# Biaxial strain in the (001) plane as a control parameter for the in-plane stress of Ta5NbSb2 (P-4m2)

Calculations with LAK in VASP 6.6.1 are used to locate the biaxial strain in the (001) plane at which Ta5NbSb2 (P-4m2) has an in-plane stress of -8.84 GPa, within 0.80 GPa. Calculations are available only at -2, -1, +1 and +2 %.

The search starts at -1 %, where the result is -4.42 GPa. It is known that more stretching needs more tensile stress. Given a result that is too high, the search continued with -2 %, which gave -9.22 GPa. The value falls within the tolerance, which ends the search after two runs.